Searching crystals of space group R-3m for a given maximum zone-centre phonon frequency without LO shift

Using PET-MAD-S 1.6 in UPET 0.3.1, I calculate the maximum zone-centre phonon frequency without LO shift of 10 crystals of space group R-3m one by one until one comes to 133.0 cm⁻¹, within 20.0 cm⁻¹. The mean atomic mass is known for all candidates. The table below shows it.

```
candidate	mean atomic mass (u)
MgPb3Se4	120.22
GaBiN2	76.68
MgAg4Sb2	99.90
GeSnTe2	111.63
ScHfH4	37.91
SrMgSe2	67.47
Na3LiI4	72.94
Zn4GaInOs2	103.32
LiAg4Sb2	97.42
Cd5TeS4	81.79
```

Among crystals of space group R-3m, earlier results show that a higher mean atomic mass mostly comes with a lower maximum zone-centre phonon frequency without LO shift. So I use the mean atomic mass to decide which candidate to try. The first candidate is MgAg4Sb2, and its maximum zone-centre phonon frequency without LO shift comes out as 159.6 cm⁻¹. Since the value is too high, I move to Zn4GaInOs2, whose mean atomic mass is higher at 103.32 u. The result is 210.9 cm⁻¹. This does not follow the rule of thumb: the result for Zn4GaInOs2 is further from the target. So mean atomic mass is not everything, and the search goes on. I need a lower value, so I go to a crystal with a higher mean atomic mass. For GeSnTe2, with 111.63 u, I get 137.8 cm⁻¹. That fits 133.0 cm⁻¹ within the tolerance, and the search ends after three runs.